### Which biaxial strain in the (001) plane brings the mean nearest-neighbour distance of GaIn2As2P (Cm) to a set value?

At which biaxial strain in the (001) plane does the mean nearest-neighbour distance of GaIn2As2P (Cm) reach 2.476 Å, within 0.002 Å? You answer this with PBEsol calculations in the unnamed code. For this task, you pick your runs from -2, -1, 0, +1 and +2 % and from nothing else.

Run one uses 0 % and returns 2.457 Å.

The current value is too low. From physics we know that stretching a crystal usually moves its atoms apart, so +1 % is the sensible next choice. It yields 2.467 Å.

From a linear estimate, the target lies at about +1.9 %. You run the nearest setting, +2 %, which gives 2.477 Å.

With this result the search is complete.